**Setting the effective hole mass of SiO2 (I-42d) through control of biaxial strain in the (001) plane**

For SiO2 (I-42d), the biaxial strain in the (001) plane is sought at which the effective hole mass comes to 3.524 mₑ, with a tolerance of 0.070 mₑ. Each run uses PBEsol+D3(BJ) as implemented in SIESTA 5.4.2. Structural relaxation preceded the calculations and was carried out with PBEsol. The available runs are restricted to the settings -2, -1, 0, +1 and +2 %.

The initial run is made at 0 % and gives 3.193 mₑ. The value is too low, but one run alone does not indicate the direction of change, so a second run follows at +2 %, giving 2.563 mₑ.

The last two results, joined by a straight line, reach the target at roughly −1.1 %. At −1 %, the nearest available setting, the result is 3.572 mₑ. The result agrees with the target of 3.524 mₑ within the tolerance, so no further run is needed.